**Search over share of Br replaced by Cl for a set band gap of MgZnBr4 (single layer)**

The task is to find the share of Br replaced by Cl for which the band gap of MgZnBr4 (single layer) equals 3.977 eV, allowing 0.060 eV. Runs are done with PBEsol+D3(BJ) in SIESTA. These calculations use geometries relaxed earlier with PBEsol. Possible settings for the runs: 0, 12.5, 75 and 100 % only.

First run at 100 %: 5.025 eV. An end setting was used first and its value is too high. Only one side is left to search, and 75 % comes next, with 4.411 eV.

Moving on in the same direction to 12.5 %, since the last step fell short, gives 3.982 eV. Inside the tolerance, so search finished. Total: three runs.